Calculations with PBE, performed in GPAW, are used to determine the share of Cu replaced by Pd at which Be2Cu (cubic Laves) attains a lattice parameter a of 6.0793 Å, to within 0.0030 Å. The set of settings at which calculations were possible is limited to 0, 6.25, 12.5 and 25 %.

At 6.25 %, the initial run yields 6.0371 Å.

This falls below the target. A second calculation, at 25 %, is needed to determine the direction of change, and it gives 6.0785 Å. The target is thus reached within the tolerance, and the search ends here.